### Selecting point defects in crystals that contain cadmium by maximum gap near the Fermi level

This entry searches 10 point defects in crystals that contain cadmium for a maximum gap near the Fermi level of 1.1 eV within 0.1 eV. Each candidate is calculated in turn with r2SCAN in VASP 6.6.1. The following values of change in volume per atom come from earlier calculations on the candidates.

\begin{tabular}{lrrr}
\hline
candidate & crystal structure & defect & change in volume (\%) \\
\hline
Mg3CdO4 & P-4m2 & Ga-doped, cell of 32 atoms & 0.5 \\
Cd2GeSn2O8 & C2/m & Cr-doped, cell of 26 atoms & -2.9 \\
Al2CdSe4 & I-4 & Ag-doped, cell of 35 atoms & -0.3 \\
Al4CdO7 & C2/c & 6.25\% Hg & 2.2 \\
Cd4TeSeS2 & Pmm2 & Cl-doped, cell of 32 atoms & 1.2 \\
Zn3CdHg2S6 & P3m1 & B-doped, cell of 36 atoms & -1.3 \\
CdTe & wurtzite & As-doped, cell of 36 atoms & -1.4 \\
MgCdS2 & P3m1 & Se-doped, cell of 36 atoms & 0.8 \\
CdZnS2 & P3m1 & Al-doped, cell of 36 atoms & 1.1 \\
Cd4Se3S & P-43m & Al-doped, cell of 32 atoms & -0.4 \\
\hline
\end{tabular}

In earlier results for point defects in crystals that contain cadmium, those whose change in volume per atom is larger mostly have a larger maximum gap near the Fermi level. The selection follows this rule, restricted to point defects in crystals that contain cadmium.

The first candidate is Ga-doped Mg3CdO4, with a maximum gap near the Fermi level of 2.0 eV. Too high: the search moves to a smaller change in volume per atom, choosing B-doped Zn3CdHg2S6 (-1.3 %). The result is 0.4 eV. Drawing a straight line through the last two results gives a change in volume per atom near -0.5 %. Al-doped Cd4Se3S, with -0.4 %, is the closest left and gives 1.1 eV. The value lies within the tolerance, so this crystal is the answer to the search.